Finding the strain along [010] under uniaxial stress that gives HfVO4 (P2_1/c) a chosen uniaxial stress

The question is at which strain along [010] under uniaxial stress the uniaxial stress of HfVO4 (P2_1/c) reaches -2.32 GPa, within 0.20 GPa. Calculations with PBEsol in VASP 6.6.1 are used to answer it. Runs can be carried out at -1.6, -0.8, +0.8 and +1.6 %, and at no other setting.

The search begins at +1.6 %, which yields 2.44 GPa. The value so far is too high. It is known that more stretching needs more tensile stress. The next run therefore uses +0.8 %, which gives 1.20 GPa. The last two runs define a straight line that meets the target at roughly -1.47 %. The setting -1.6 % lies closest to this. It gives -2.32 GPa. This meets the target of -2.32 GPa within the tolerance. Three runs were needed in total.